**ScN (rock salt): mean nearest-neighbour distance controlled by biaxial strain in the (001) plane**

Question: at which biaxial strain in the (001) plane does the mean nearest-neighbour distance of ScN (rock salt) reach 2.2152 Å, within 0.0030 Å? Calculations with SCAN in VASP answer it. The accessible settings are limited to -2.25, -1.5, -0.75 and 0 %.

A first run at 0 % yields 2.2470 Å.

So far the value is too high, and stretching a crystal usually moves its atoms apart. Hence the next run uses -1.5 %. Result: 2.2132 Å.

This matches the target of 2.2152 Å within the tolerance, so the search ends after two runs.

Interpolation between the runs puts exactly 2.2152 Å at about -1.411 %.